This search looks for an effective electron mass of 2.03 mₑ, within 0.01 mₑ, among 9 crystals that contain boron. Each candidate is calculated in turn, using r2SCAN in the unnamed code.

For each candidate, the minimum direct gap is known from earlier calculations. The table shows these values.

```json
[
  {"candidate": "YGa2BN4", "structure": "P3m1", "minimum direct gap (eV)": 2.09},
  {"candidate": "Cu2B2SeS3", "structure": "C2", "minimum direct gap (eV)": 1.80},
  {"candidate": "Al3Ga2BN6", "structure": "P3m1", "minimum direct gap (eV)": 3.48},
  {"candidate": "BaScBO3F2", "structure": "P-62c", "minimum direct gap (eV)": 5.86},
  {"candidate": "In5BP6", "structure": "Cm", "minimum direct gap (eV)": 0.91},
  {"candidate": "Ga2BSbAs2", "structure": "P3m1", "minimum direct gap (eV)": 1.02},
  {"candidate": "B2PN", "structure": "P3m1", "minimum direct gap (eV)": 1.10},
  {"candidate": "Al2InB2N5", "structure": "R3m", "minimum direct gap (eV)": 1.36},
  {"candidate": "LiAgB2Te4", "structure": "I-4", "minimum direct gap (eV)": 1.71}
]
```

The search relies on a rule for crystals that contain boron. From earlier results, those with a larger minimum direct gap mostly show a larger effective electron mass.

First we calculate In5BP6. The effective electron mass is 0.10 mₑ.

Below the target, so we move to a larger minimum direct gap. Al3Ga2BN6 has 3.48 eV and gives 0.34 mₑ.

Too low. We pick a candidate with a larger minimum direct gap, BaScBO3F2 (5.86 eV). The result is 2.04 mₑ.

The search is complete. This is the crystal it was looking for.